### Target ionisation energy within films that contain arsenic

Which of 9 films that contain arsenic has an ionisation energy of 4.939 eV within 0.010 eV? Ionisation energy is calculated one candidate at a time with PBEsol in Quantum ESPRESSO. Below are the band gaps of all candidates, as calculated earlier.

```
candidate           crystal structure                    film  band gap (eV)
Al3GaIn2As3P3(010)                 Cm                  18.2 Å           1.01
Ga3AsP2(010)                     Imm2                  17.5 Å           0.80
CuAsS(010)                       Pnma                   5.6 Å           0.87
In5SbAs3P(11-20)                  R3m                   6.5 Å           0.36
Ga2AsN(11-20)                       –  7 Å, As at the surface           0.60
CdSnAs2(110)                    I-42d                   6.5 Å           0.25
Al3In2As2P3(11-20)                R3m                   4.0 Å           1.88
GaInAsP(010)                       Pm                  18.3 Å           0.90
BAs(110)                  zinc blende                   8.5 Å           0.37
```

Earlier results for films that contain arsenic show that a larger band gap mostly goes with a higher ionisation energy. This guides the choice of candidates.

The first candidate, Al3GaIn2As3P3(010), gives 5.245 eV. The result is too high, which points to a smaller band gap. The next candidate is therefore In5SbAs3P(11-20), with a band gap of 0.36 eV, and it gives 4.912 eV. The last two results, joined linearly, point to a band gap of about 0.41 eV. Of those left, BAs(110) is closest (0.37 eV). Result 5.198 eV. Search ended without a match after three runs. The results so far and the search rule place the wanted band gap between 0.36 eV and 0.37 eV, but no untried candidate falls in that range. Closest result: In5SbAs3P(11-20), with 4.912 eV.